# Target ionisation energy within a group of films with (100) faces

Target: an ionisation energy of 5.501 eV, within 0.100 eV. Candidates: 11 films with (100) faces. Each is calculated in turn with PBE in CP2K. Known band gap, taken from earlier calculations, per candidate:

| candidate | crystal structure | film | band gap (eV) |
|---|---|---|---|
| CsLiTeO4(100) | I-4 | 6.0 Å | 3.12 |
| ZrO2(100) | Pca2_1 | 10.6 Å | 3.81 |
| Si2Ge(100) | C2/m | 5.9 Å, H-capped | 1.67 |
| ZrSe2(100) | Pca2_1 | 13.3 Å | 0.88 |
| SrZrO3(100) | Pnma | 11.8 Å | 3.66 |
| CaTa2O6(100) | P4_2/mnm | 9.8 Å | 3.01 |
| HfSnO4(100) | P-42_1m | 7.3 Å | 2.28 |
| Li3PSe4(100) | I-42m | 11.9 Å | 1.36 |
| Sr2MgB2O6(100) | C2/m | 4.0 Å | 2.63 |
| In5AsP4(100) | Imm2 | 4.2 Å | 1.81 |
| CdHg4S5(100) | I-4m2 | 6.4 Å | 0.94 |

Earlier results for films with (100) faces show that a larger band gap mostly goes with a higher ionisation energy. This guides the choice.

1. First candidate: HfSnO4(100), with 7.745 eV.
2. This is too high. The next candidate is ZrSe2(100), whose band gap is smaller, at 0.88 eV. It gives 4.193 eV.
3. A linear estimate from the last two results gives a band gap of about 1.40 eV. The nearest candidate left is Li3PSe4(100) (1.36 eV). Result: 5.348 eV.
4. Linear estimate: a band gap of about 1.42 eV. Nearest remaining candidate: Si2Ge(100), with 1.67 eV. Result: 4.939 eV.
5. For Si2Ge(100), the value moved the wrong way. The band gap is not the only factor. The search goes on. To raise the result, a candidate with a larger band gap is needed, and In5AsP4(100) (1.81 eV) is calculated next, giving 5.465 eV.

This is the one that was looked for, with the target of 5.501 eV met.